We look for the share of Se replaced by Te that gives GaSe (R3m) a maximum zone-centre vibration frequency of 307.78 cm⁻¹, to within 1.00 cm⁻¹. Each run is an r2SCAN+D3(BJ) calculation in GPAW. For this search, the available settings are 0, 25, 50, 75 and 100 %. Values in between cannot be calculated.

We start at 50 %. The result is 303.87 cm⁻¹.

Too low, then. With one run, the direction is not yet clear. We try 25 % next and get 309.94 cm⁻¹. Between 25 % and 50 % lies the target, 307.78 cm⁻¹. These two settings are neighbours. Yet neither result is within the tolerance. The nearer one is 25 %, giving 309.94 cm⁻¹. Drawing a straight line between them, the target is reached at about 34 %.